This search examines 14 sheets that contain sulfur for an electron affinity of 5.515 eV, with a tolerance of 0.080 eV. Each candidate is calculated individually with PBEsol, using SIESTA 5.4.2. Earlier calculations provide the band gap for every candidate, as given in the following table.

| candidate | band gap (eV) |
|---|---|
| TiSn2S6 | 0.48 |
| NbS2I2 | 1.35 |
| ZrSn2S6 | 0.82 |
| Ga4Te2SeS | 1.53 |
| InS | 1.96 |
| ZrHf2S6 | 1.02 |
| GaS | 2.56 |
| CrCoS2Br2 | 0.00 |
| HfMoSnS6 | 0.26 |
| BiSb3Te2Se2S2 | 0.67 |
| WMo2Se2S4 | 1.75 |
| Bi4TeS5 | 0.99 |
| PbS | 1.58 |
| Al3GaTe2SeS | 1.76 |

For sheets that contain sulfur, earlier results indicate that the electron affinity is mostly smaller where the band gap is larger. This trend is used to choose the next candidate.

The search begins with PbS, which gives 2.881 eV. This is too low, so a crystal with a smaller band gap is taken next. The choice is HfMoSnS6, with a band gap of 0.26 eV, and it gives 5.568 eV. Accordingly, this is the crystal sought, and the search is concluded.